This record follows a search for the pressure that brings the lattice parameter c of GaTe (P6_3/mmc) to 16.2583 Å, within 0.0600 Å. All runs used rev-vdW-DF2 in VASP. Keep in mind that runs exist for 0, 2, 4, 6 and 8 GPa only.

At 8 GPa, the first run gives 15.6107 Å. The value so far is too low. Since pressure usually shortens the lattice parameters, the next run moves to 6 GPa, which gives 15.7687 Å. A straight line through the last two runs reaches the target at about -0.2 GPa. The nearest setting available is 0 GPa, which gives 16.8876 Å. From a linear estimate based on the last two runs, the target should lie at about 3.4 GPa. Running at 4 GPa, the closest available setting, gives 15.9764 Å. A linear estimate from the last two runs puts the target near 2.8 GPa. We use the closest available setting, 2 GPa, and get 16.2836 Å. With this result the target of 16.2583 Å is met, and the search ends.